For TiMo3 (R-3m), we look for the biaxial strain in the (11-20) plane at which the density comes to 8.779 g/cm³, within 0.030 g/cm³. Each run is a calculation with r2SCAN in VASP. Calculations are available only at the following settings: -3, -1.5, 0, +1.5 and +3 %.

We start at 0 % and obtain 8.895 g/cm³. The value so far is too high. Since stretching a crystal usually lowers its density, the next setting should lie on the side this indicates, so we try +1.5 %. It gives 8.763 g/cm³. So the answer is +1.5 %, where the value is 8.763 g/cm³. The search needed two runs. If we interpolate between the runs, exactly 8.779 g/cm³ corresponds to about +1.32 %.